Calculations with r2SCAN in VASP tell us at which biaxial strain in the (0001) plane the strain normal to the plane of Cr2SbTe (P-6m2) equals 2.2 % within 0.2 %. The available runs use -2.4, -1.2, +1.2 and +2.4 %, and nothing lies in between.

The first run, at +2.4 %, gives -1.9 %.

The current result is too low. Since a crystal that is stretched in a plane usually gets thinner across it, the next run moves to -1.2 %, which gives 1.2 %.

A linear estimate gives about -2.4 %. Since -2.4 % is the nearest available setting, we run it and get 2.3 %.

The search ends after three runs, at -2.4 %, where the value of 2.3 % meets the target of 2.2 %.

We now gather the runs described so far into one table, keeping the order in which they are carried out.

| strain (%) | normal strain (%) |
|---|---|
| 2.4 | -1.9 |
| -1.2 | 1.2 |
| -2.4 | 2.3 |